The question is at which biaxial strain in the (100) plane the volume per atom of MgWO4 (P2/c) reaches 11.164 Å³, within 0.020 Å³. I answered it with PET-OMat-S+D3(BJ) calculations in UPET. Only -0.8, 0, +0.8 and +1.6 % are available as settings for the runs.

The first run, at +1.6 %, gives 11.402 Å³. So far the value is too high. The next setting follows from the fact that stretching a crystal usually gives it more volume, which points to +0.8 %. Its result is 11.303 Å³. From the last two runs, a linear estimate lands at about -0.32 %. At 0 %, the closest setting available, the result is 11.206 Å³. The last step went the right way but not far enough, so the next run is at -0.8 %, further along. It gives 11.113 Å³. The target of 11.164 Å³ lies between the results for the neighbouring settings -0.8 % and 0 %, but neither is within the tolerance. The closer one is 0 %, at 11.206 Å³. A straight line between the two results reaches the target at about -0.36 %.